Density of states near the Fermi level of Pd (fcc) as a function of share of Pd replaced by Ta

The target is a density of states near the Fermi level of 1.75 states/eV per atom for Pd (fcc), with a tolerance of 0.03 states/eV per atom. The setting varied is share of Pd replaced by Ta, and each point is calculated with r2SCAN in the unnamed code. No settings other than 0, 1.85, 3.7 and 6.25 % can be run.

At 6.25 %, the first calculation yields 1.16 states/eV per atom. Too low a value from the first run, made at the outermost setting, leaves one side to search. Running 1.85 % next yields 1.58 states/eV per atom.

A straight line through the two latest results crosses the target at roughly 0.1 %. With 0 % as the nearest available setting, the run gives 1.75 states/eV per atom. With the result this close to 1.75 states/eV per atom, within the tolerance, no further runs are needed. The search took three runs.